This search uses r2SCAN in the unnamed code to calculate the maximum gap near the Fermi level of 16 nitrogen-doped crystals, one at a time, until one comes to 2.32 eV within 0.10 eV. From previous calculations, the change in volume per atom of every candidate is known. The table lists them.

| candidate | crystal structure | defect | change in volume (%) |
|---|---|---|---|
| SrS | rock salt | N-doped, cell of 54 atoms | -1.04 |
| Li2PdO2 | Immm | N-doped, cell of 45 atoms | 0.51 |
| HfSiC2 | P3m1 | N-doped, cell of 36 atoms | -0.35 |
| ZrSiC2 | P3m1 | N-doped, cell of 48 atoms | -0.36 |
| GeO2 | P4_2/mnm | N-doped, cell of 24 atoms | 0.96 |
| Cu2GeSe2S | Cmc2_1 | N-doped, cell of 36 atoms | -2.97 |
| Ga3InO6 | Cm | N-doped, cell of 30 atoms | 0.83 |
| Zr2HfTiO8 | P2 | N-doped, cell of 48 atoms | 0.45 |
| TiO2 | P4_2/mnm | N-doped, cell of 24 atoms | 0.89 |
| RbCOF3 | P2_1/c | N-doped, cell of 24 atoms | 1.46 |
| SiGeO4 | Cmmm | N-doped, cell of 24 atoms | 1.02 |
| La2Lu2Y2O9 | P3m1 | N-doped, cell of 45 atoms | 0.15 |
| Al2Ga2GeO8 | C2/m | N-doped, cell of 26 atoms | 0.93 |
| SnO2 | P4_2/mnm | N-doped, cell of 48 atoms | 0.52 |
| YPO4 | I4_1/amd | N-doped, cell of 36 atoms | 0.67 |
| AlGa2In3P6 | Cm | N-doped, cell of 36 atoms | -2.82 |

The choice is guided by a trend seen earlier for nitrogen-doped crystals: those with a larger change in volume per atom tend to have a larger maximum gap near the Fermi level.

1. First up is N-doped RbCOF3, which gives 3.61 eV.
2. Above target. Next is N-doped HfSiC2, chosen for its smaller change in volume per atom (-0.35 %), and it gives 1.28 eV.
3. The last two results, taken on a straight line, suggest a change in volume per atom of roughly 0.46 %. Nearest to that among the rest is N-doped Zr2HfTiO8 (0.45 %), giving 1.57 eV.
4. The result is below the target. Moving to a larger change in volume per atom, we try N-doped GeO2 (0.96 %), which gives 1.67 eV.
5. That is too low, so a crystal with a larger change in volume per atom is next: N-doped SiGeO4, whose change in volume per atom is 1.02 %. It gives 2.30 eV.

This crystal meets the target, so the search is done.